### Searching crystals that contain aluminium for a crystal with the minimum direct gap I need

The aim is to find, among 10 crystals that contain aluminium, a crystal whose minimum direct gap is 3.300 eV to within 0.100 eV. Each candidate is calculated in turn with LDA using FLEUR MaX-R8.1. The crystal structures were relaxed beforehand with PBEsol.

The mean atomic mass is already known for every candidate and is listed below.

```
candidate           structure  mean atomic mass (u)
LaAlO3       cubic perovskite                  42.8
AlCl3                    R-3c                  33.3
Li2AlGaO4                C2/m                  21.8
AlInCdO4                  R3m                  45.5
Al3InSb2As2              Amm2                  73.6
Al2InN3                 P-3m1                  35.1
Sc2AlInN4                Pmmm                  36.0
LaTiAlGeO6              F-43m                  38.2
AlGaAg2O4                C2/m                  47.1
AlGaO3                    R-3                  28.9
```

The choice of candidates is guided by earlier results for crystals that contain aluminium, in which a higher mean atomic mass has mostly gone together with a smaller minimum direct gap. Starting with Sc2AlInN4, the calculation gives 0.751 eV. The result is too low, so a crystal whose mean atomic mass is lower comes next. That is AlGaO3 (28.9 u), which gives 4.187 eV. From a straight line through the last two points, the target should lie at a mean atomic mass of around 30.7 u. AlCl3, at 33.3 u, is the closest of those left and gives 3.259 eV. That matches the target of 3.300 eV, and the search ends after three runs.